## Search for the pressure that gives La2SO2 (P-3m1) a target change in volume per atom

The search concerns La2SO2 (P-3m1): which pressure gives a change in volume per atom of -1.724 %, within 0.200 %? It is carried out with PET-OMat-S+D3(BJ) in UPET 0.3.1. The available settings are limited to 2, 4, 6 and 8 GPa.

A first run at 4 GPa gives -3.498 %. This lies below the target. For a second point, the run at 6 GPa gives -5.028 %. The last two runs, joined by a straight line, point to about 1.7 GPa. At 2 GPa, the nearest available, -1.827 % is obtained. With this, the target of -1.724 % is matched within the tolerance. The search ends here.